The target is an ionisation energy of 4.85 eV, within 0.05 eV, and the candidates are 13 films that contain gallium. Calculations with PBEsol in GPAW 26.7.0 are run for one of them at a time. Before these calculations, the structures had been relaxed with a different method, r2SCAN.

From earlier calculations we already know the band gap of every candidate. They are collected here.

| candidate | crystal structure | film | band gap (eV) |
|---|---|---|---|
| Ga4Sb3As(010) | Cm | 4.3 Å | 1.15 |
| GaAs(110) | zinc blende | 14.3 Å | 0.76 |
| Al2Ga2AsP3(010) | Cm | 9.8 Å | 0.94 |
| Al2GaSb2As(010) | Imm2 | 19.1 Å | 0.51 |
| AlGa4P5(100) | Imm2 | 3.9 Å | 2.01 |
| AlGaIn2P4(010) | Cm | 10.1 Å | 1.05 |
| Ga2InAs2P(100) | Imm2 | 4.1 Å | 1.75 |
| GaIn3P4(010) | Cm | 10.2 Å | 1.38 |
| Al2GaSb3(010) | Imm2 | 13.1 Å | 0.61 |
| Al3Ga2P5(010) | Cm | 3.9 Å | 2.16 |
| GaIn2SbAs2(010) | Cm | 4.3 Å | 1.38 |
| AlGa2Sb2As(11-20) | P3m1 | 4.2 Å | 1.44 |
| Ga2O3(0001) | R-3c | 4.5 Å | 2.34 |

Earlier results for films that contain gallium show that those with a larger band gap mostly have a higher ionisation energy, and this guides the choice.

For AlGa2Sb2As(11-20), the first candidate, the ionisation energy is 4.99 eV. Too high. The next candidate, GaIn3P4(010), has a smaller band gap of 1.38 eV and gives 5.28 eV. GaIn3P4(010) did not behave as the rule of thumb predicts, since its result moved away from the target. So the band gap is not everything, and we continue. Since the value is too high, we pick a candidate with a smaller band gap. That is GaAs(110), at 0.76 eV, which yields 4.86 eV. The search is complete after three runs, since this crystal meets the requirement.